## Searching crystals of space group Cc for a target band gap

This search covers 10 crystals of space group Cc. The goal is a band gap of 2.413 eV, within 0.100 eV. Each candidate is calculated in turn with GLLB-SC in GPAW. Geometries were taken from a PBE relaxation done beforehand.

The mean atomic mass is already known for each candidate. It is listed below.

| candidate | mean atomic mass (u) |
|---|---|
| BiSbS3 | 85.4 |
| Zn3BeTe4 | 89.4 |
| Ti2N2O | 27.9 |
| BiSbTe3 | 142.7 |
| HfSi2N4 | 41.5 |
| AlInO3 | 38.0 |
| Ga2PbO4 | 58.7 |
| BiSbSe3 | 113.5 |
| ZrSi2N4 | 29.1 |
| GaSbSe3 | 85.7 |

Among crystals of space group Cc, a higher mean atomic mass usually goes with a smaller band gap. The search uses this to pick the next candidate.

The search starts with BiSbTe3. The result is 0.625 eV. The result is below the target. The next candidate should have a lower mean atomic mass. That is Zn3BeTe4, at 89.4 u, which gives 2.475 eV. This matches the target of 2.413 eV within the tolerance. The search ends with this crystal.